Among 8 point defects in crystals that contain platinum, one is sought whose defect formation energy equals 3.35 eV to within 0.05 eV. Calculations with r2SCAN+rVV10 in VASP 6.6.1 are made for a single candidate at a time. The outward shift of the neighbours of each candidate is known from earlier calculations and is listed below.

| candidate | crystal structure | defect | mean outward shift of neighbours (Å) |
|---|---|---|---|
| PtTeSe | P3m1 | Te vacancy, cell of 26 atoms | 0.03 |
| Pt3Se4S2 | C2/m | Pt-on-S antisite, cell of 27 atoms | -0.16 |
| Pt3Te2Se2S2 | P3m1 | Pt-on-Te antisite (site 2 of 2), cell of 36 atoms | -0.13 |
| PtSnSe2S2 | Pm | Pt-on-Se antisite (next to 2 Pt and 1 Sn), cell of 24 atoms | -0.10 |
| ZrPtTeS3 | P3m1 | S-on-Te antisite, cell of 24 atoms | -0.05 |
| PtSeS | P3m1 | Se-on-Pt antisite (next to 6 S), cell of 36 atoms | 0.14 |
| PtTe | R-3m | Te vacancy, cell of 27 atoms | -0.01 |
| PtSnSe4 | P2/m | Pt vacancy, cell of 23 atoms | 0.06 |

Earlier results for point defects in crystals that contain platinum show that those with a larger outward shift of the neighbours mostly have a higher defect formation energy, and this guides the choice of candidates.

A first calculation, for the Te vacancy in PtTe, returns 1.68 eV.

With the value below the target, a candidate with a larger outward shift of the neighbours is needed, and the Pt vacancy in PtSnSe4 (0.06 Å) gives 3.36 eV.

This is the crystal that was sought, and the search ends here.